The question for HfTi2CN2 (P3m1) is at which biaxial strain in the (0001) plane its density reaches 7.97 g/cm³, within 0.02 g/cm³. I am answering it with PBE calculations in GPAW 26.7.0. I have set up calculations at -1, 0, +1 and +2 % only. Settings between these values are not possible.

My first calculation was at 0 %. The result is 8.20 g/cm³.

The value so far was too high. Since stretching a crystal usually lowers its density, I moved to +2 %, on the side this points to, and obtained 7.98 g/cm³.

This is within the tolerance, so I stopped the search after two runs.